Screening crystals of four elements by Debye temperature

The aim is to find, among 12 crystals of four elements, a crystal whose Debye temperature comes to 184.58 K within 20.00 K. The Debye temperature of one candidate at a time is calculated with PET-MAD-S 1.6 in UPET.

The following table lists the candidates together with their mean nearest-neighbour distance, which earlier calculations had already provided.

| candidate | structure | mean nearest-neighbour distance (Å) |
|---|---|---|
| TaWSiC | P3m1 | 2.3056 |
| Si4GePb2C5 | Pm | 1.9720 |
| TiWBC | R3m | 2.1907 |
| CsKTeCl6 | F-43m | 2.8016 |
| CsSnI2Cl | Pmmm | 3.1974 |
| InAuPtSn | P3m1 | 2.7454 |
| WMoSO3 | Amm2 | 2.0374 |
| SrLi4Se2Br2 | P4/mmm | 2.6331 |
| Ga5AsP2N2 | Cm | 2.0932 |
| Hf2TiC2N | I4mm | 2.2165 |
| CaZnSnSe4 | Aem2 | 2.5462 |
| ZrHfTi2N4 | I-4m2 | 2.1722 |

Since earlier results for crystals of four elements show that those with a larger mean nearest-neighbour distance mostly have a lower Debye temperature, the mean nearest-neighbour distance served as a guide in choosing the next candidate.

For TiWBC, the first crystal tried, the result is 604.14 K. Since the value lies above the target, the search moves to a larger mean nearest-neighbour distance and takes CsSnI2Cl (3.1974 Å), which yields 127.76 K. The result is too low. A crystal with a smaller mean nearest-neighbour distance is chosen next, namely CsKTeCl6, with 2.8016 Å, and the calculation gives 159.55 K. A linear estimate from the last two results suggests a mean nearest-neighbour distance of about 2.4900 Å. Among the crystals not yet calculated, CaZnSnSe4 is the closest, at 2.5462 Å, and its result is 202.95 K. With 202.95 K, CaZnSnSe4 meets the target of 184.58 K after four runs.